Finding the biaxial strain in the (11-20) plane that gives WSi2 (P6_222) the wanted in-plane stress

At which biaxial strain in the (11-20) plane does the in-plane stress of WSi2 (P6_222) reach 3.960 GPa, within 1.000 GPa? I ran PET-MAD-S 1.6 calculations in UPET to find out. The settings we could run are -2, -1, +1 and +2 %. Nothing in between was computed.

Starting at -1 % gives -5.295 GPa.

The value so far is too low. Since more stretching needs more tensile stress, the next run goes to +2 %, which gives 8.501 GPa.

A linear estimate gives about +1.0 %. The closest available setting is +1 %, with 4.400 GPa.

Close enough to the target of 3.960 GPa. Done after three runs.

Below is the full list of runs, in the order I made them.

| strain (%) | in-plane stress (GPa) |
|---|---|
| -1 | -5.295 |
| 2 | 8.501 |
| 1 | 4.400 |